We want the biaxial strain in the (0001) plane at which Ta3Nb5N8 (P3m1) has an in-plane stress of -12.8 GPa. A deviation of up to 2.0 GPa is acceptable. The calculations use PBEsol in VASP. Runs are available only at -3, -1.5, +1.5 and +3 %.

At +1.5 %, the first run yields 11.2 GPa. So far the value is too high. We know that more stretching needs more tensile stress. The search therefore moves to -3 %. The result is -26.7 GPa.

By a linear estimate, the target lies at about -1.3 %. The nearest setting available is -1.5 %, which yields -12.6 GPa. The result is close enough to -12.8 GPa. The search is complete after three runs.